## Selecting one of the crystals of space group Cm by its shear modulus

The search looks among 10 crystals of space group Cm for one with a shear modulus of 17.9 GPa, to within 3.0 GPa. Candidates are calculated one after the other with PET-OMat-S+D3(BJ) in UPET. The table below lists the volume per atom of every candidate, taken from earlier calculations.

```
candidate     volume per atom (Å³)
In5As4P                      27.95
SiGe5P6                      19.32
In8Te2Se3S3                  29.76
Al5As4P                      22.23
ScBi2SbTe3S3                 28.09
BiSbSe2S                     26.62
Sc2GaIn2N5                   11.52
Ga5As4P                      22.36
Al2GaIn2N5                   12.53
In3Sb3Te8Se                  30.00
```

Earlier results for crystals of space group Cm show that those with a larger volume per atom mostly have a lower shear modulus. This guides the choice of the next candidate.

First, Sc2GaIn2N5 is calculated. Its shear modulus is 105.2 GPa. That is too high, so a crystal with a larger volume per atom comes next: In3Sb3Te8Se, whose volume per atom is 30.00 Å³. It gives 13.2 GPa. On a straight line through the two latest results, the target corresponds to a volume per atom near 29.06 Å³. Next is In8Te2Se3S3, the closest of those left at 29.76 Å³. It gives 12.3 GPa. The result for In8Te2Se3S3 moved away from the target, against the rule of thumb, so the volume per atom is not all that counts. The search continues. Since the value is too low, the search turns to a smaller volume per atom, choosing ScBi2SbTe3S3 (28.09 Å³). It gives 18.3 GPa. With this result the target is met, and the search among the crystals is complete.